To find which of 9 crystals of space group C2/m that contain platinum reaches a lattice parameter b of 2.6130 Å within 0.0060 Å, we ran MEAM calculations in LAMMPS, one candidate at a time.

The table below gives the known mean atomic mass of each candidate.

```
candidate  mean atomic mass (u)
CoPt                     127.01
Cu6Pt                     82.34
Ni6Pt                     78.18
NiPt                     126.89
Ni5Pt                     81.42
Cu5Pt                     85.47
CuPt                     129.31
Ni4Pt3                   117.14
Cu3Pt                     96.43
```

For crystals of space group C2/m that contain platinum, earlier results indicated that the lattice parameter b is mostly larger where the mean atomic mass is higher. The choice was guided by this.

First calculated was Cu3Pt, with a lattice parameter b of 2.6371 Å. The value was above the target. We moved to a lower mean atomic mass and took Cu5Pt (85.47 u), which gave 2.6227 Å. Too high. The next candidate, Cu6Pt, had a lower mean atomic mass of 82.34 u and came out at 2.6143 Å. This crystal met 2.6130 Å, which ended the search after three runs.